Question: at what biaxial strain in the (0001) plane is the strain normal to the plane of PtSe2 (CdI2 type) equal to 2.286 %, within 0.200 %? Method: PBE+D3(BJ) calculations with VASP 6.6.1. Only the settings -1.5, -0.75, +0.75 and +1.5 % are available for runs.

We start at -0.75 % and get 1.038 %. The current value is too low. Since a crystal that is stretched in a plane usually gets thinner across it, we choose -1.5 %, and the result is 2.177 %. That is close enough to 2.286 %, so we stop.